We calculate the volume per atom of ZrNbRu2Si2 (Pm) with r2SCAN in VASP at several values of the biaxial strain in the (010) plane until it equals 15.18 Å³ within 0.02 Å³. The calculations can be run at -1, 0, +1 and +2 % and at no other setting.

First, at 0 %, the result is 15.28 Å³. Value too high. Since stretching a crystal usually gives it more volume, next: −1 %, giving 15.18 Å³. This lies within the tolerance. Done after two runs.